## A crystal with the chosen band gap among crystals that contain indium

The question is which of 11 crystals that contain indium has a band gap of 3.41 eV, within 0.20 eV. The band gap is calculated for one candidate at a time with HSE06@PBE in GPAW. The crystal structures had been relaxed with PBE before these calculations. Here is the mean atomic mass of each candidate, known beforehand.

```
candidate	structure	mean atomic mass (u)
InAlN2	Pmn2_1	42.45
GaInS3	R-3	56.14
LaIn3B4O12	R32	35.93
In2TeS	Cm	97.32
InP3O9	Cc	27.06
Al2GaIn3N6	P3m1	46.02
In2O3	P-3m1	55.53
LuGaIn2O6	R3	57.03
InBiO3	Pnma	74.36
Ga4InAs4P	Cm	72.44
AlInO3	I4/mcm	37.96
```

The choice is guided by earlier results for crystals that contain indium. In these, crystals with a higher mean atomic mass mostly have a smaller band gap.

I start with InP3O9, which gives 6.27 eV. Since the value is too high, a higher mean atomic mass is needed. LuGaIn2O6 has 57.03 u and gives 3.44 eV. With this, the crystal that meets the target of 3.41 eV is found, and the search ends.